At which strain along [100] under uniaxial stress does Si3Ge3N8 (Pm) reach a transverse strain of -0.213 %, within 0.040 %? We answer this with PET-OMAD-S+D3(BJ) calculations in UPET. Any run has to use one of -1.5, -0.75, +0.75 and +1.5 %.

A first run at -1.5 % returns 0.440 %. So far the result is too high. Given that a crystal that is stretched in one direction usually shrinks across it, +0.75 % is the natural next step, and it gives -0.218 %.

This lies within the tolerance of the target, so the search ends after two runs. By interpolation, the setting for exactly -0.213 % is about +0.733 %.